Sought: the pressure that gives ZrHfPb2O6 (R3m) a lattice parameter a of 5.8947 Å ± 0.0040 Å. Method: PBE. Program: VASP 6.6.1. Calculations are available only at 0, 1.5, 3 and 6 GPa.

The search begins at 0 GPa with a result of 5.9063 Å.

The result is too high. The next setting, 1.5 GPa, was taken on the side indicated by the fact that pressure usually shortens the lattice parameters. It gave 5.8871 Å.

No available setting reaches 5.8947 Å within the tolerance. The two results that enclose it come from the neighbouring settings 0 GPa and 1.5 GPa. 1.5 GPa is the closer one, with 5.8871 Å. Linear interpolation places the target at about 0.9 GPa.